We look for the biaxial strain in the (001) plane at which HfO2 (P2_1/c) has a strain normal to the plane of -1.77 %. A deviation of up to 0.20 % is accepted. The calculations use PBE in VASP. The available settings are limited to -2, -1, +1 and +2 %.

The first setting tried is -2 %. The calculation gives 1.93 %.

The last value was too high. It is known that a crystal that is stretched in a plane usually gets thinner across it. We therefore try -1 %. With this setting the result is 0.93 %.

A straight line through the last two runs reaches the target at about +1.7 %. The nearest available setting is +2 %. It gives -1.65 %.

This is within the tolerance of the target. The search stops here.